The target is a band gap of 3.057 eV for Al3InO6 (Cm), with a tolerance of 0.004 eV. The biaxial strain in the (001) plane is varied, and each setting is calculated with PBE in the unnamed plane-wave code. Only the values -1, -0.5, 0, +0.5 and +1 % can be sampled in the calculations.

The search begins at 0 %, which gives 3.079 eV. The value is too high. With one run, the direction is not yet known. A second run at +1 % gives 3.027 eV. A linear estimate from the last two runs puts the target near +0.42 %. The closest setting is +0.5 %. It gives 3.055 eV. This is within the tolerance of the target. The search ends here.